Question: at which biaxial strain in the (001) plane does the volume per atom of CdHgI4 (P-4m2) reach 41.5 Å³, within 0.1 Å³? Calculations with PBE+D3 in CP2K are used to find out. Calculations are limited to -2.25, -1.5, -0.75 and 0 %.

Starting at 0 %, the calculation gives 42.0 Å³.

Current value too high. As stretching a crystal usually gives it more volume, −1.5 % is the setting to try now. It gives 41.5 Å³. This meets the target of 41.5 Å³. Search ends.